We have 11 crystals that contain silicon and want the one with a Debye temperature of 890 K, allowing 20 K. The Debye temperature is calculated with MACE-MPA-0+D3(BJ) in MACE 0.3.16 for one candidate at a time.

From earlier calculations we already know the volume per atom of every candidate. Here they are:

\begin{tabular}{lr}
\hline
candidate & volume per atom (Å³) \\
\hline
Ca6SiGeO2 (Fm-3m) & 20.965 \\
Y2SiGeO7 (Cm) & 13.731 \\
Zn4Si3GeAs8 (P-4) & 21.783 \\
ZnIn6SiN8 (Pm) & 14.626 \\
SnSiO4 (Cmmm) & 10.053 \\
Si2GeO6 (C2) & 12.986 \\
KYSi2O6 (I-42m) & 9.395 \\
Be2SiGeAs3P (P1) & 18.446 \\
SiO2 (P3\_121) & 12.646 \\
Hf2SiSnO8 (I-4m2) & 12.108 \\
Zn2Ag4Si2S5O3 (P1) & 17.477 \\
\hline
\end{tabular}

To choose the next candidate, we use a trend seen in earlier results for crystals that contain silicon: those with a larger volume per atom mostly have a lower Debye temperature.

1. First we calculate Zn4Si3GeAs8 and obtain 297 K.
2. We need a higher result, which points to a smaller volume per atom. KYSi2O6, with 9.395 Å³, gives 890 K.

This is within the tolerance, so this crystal is the one we were looking for.